# Finding a target minimum direct gap among crystals that contain phosphorus

Target: a minimum direct gap of 2.723 eV, within 0.080 eV. Candidates: 14 crystals that contain phosphorus. Method: r2SCAN in GPAW 26.7.0, one calculation at a time. Before these calculations, the structures were relaxed with LDA.

Candidates and their known mean atomic mass:

```
candidate          mean atomic mass (u)
NaMgP (P6_3mc)                       26
Al4AsP3 (Amm2)                       34
Ga4Sb2PN (I-4)                       71
GaInP2 (Pmn2_1)                      62
Al3As2P (P3m1)                       44
Ga2AsP (Pmn2_1)                      61
Al5BPN5 (P3m1)                       21
GaP (zinc blende)                    50
GaPO4 (P3_121)                       27
GaInP2 (P-4m2)                       62
GaBP2 (R3m)                          36
In2AsP (P-4m2)                       84
GaInAsP (R3m)                        73
Ga4Sb2AsP (I-4)                      79
```

For crystals that contain phosphorus, a higher mean atomic mass mostly goes with a smaller minimum direct gap. We use this to pick the next candidate. For Ga4Sb2AsP, the first candidate, the calculation gives 1.241 eV. The last result is too low. So a crystal with a lower mean atomic mass is next: GaP, with 50 u. It gives 2.750 eV. That is close enough to 2.723 eV. This crystal is the answer.